# CdS (zinc blende) and pressure: a step-by-step search for a wanted lattice parameter a

Our question is at what pressure the lattice parameter a of CdS (zinc blende) reaches 5.87 Å, allowing a tolerance of 0.01 Å. To answer it, we run calculations with PBE in Quantum ESPRESSO. Only 0, 2, 4 and 6 GPa are available as settings for the runs, and any answer must be chosen from among them.

A first run at 0 GPa gives us 5.94 Å. Because the current value is too high, we need to push it the other way. Here a basic physical fact helps: pressure usually shortens the lattice parameters. Following it, we choose 4 GPa and obtain 5.81 Å. Using a straight line through the last two points, we estimate that the target lies at about 2.2 GPa. The run at 2 GPa, the nearest available setting, yields 5.87 Å. That result is close enough to the target, 5.87 Å, and the search ends after three runs.

For reference, here are all of these runs again, in the order they were made.

| pressure (GPa) | a (Å) |
|---|---|
| 0 | 5.94 |
| 4 | 5.81 |
| 2 | 5.87 |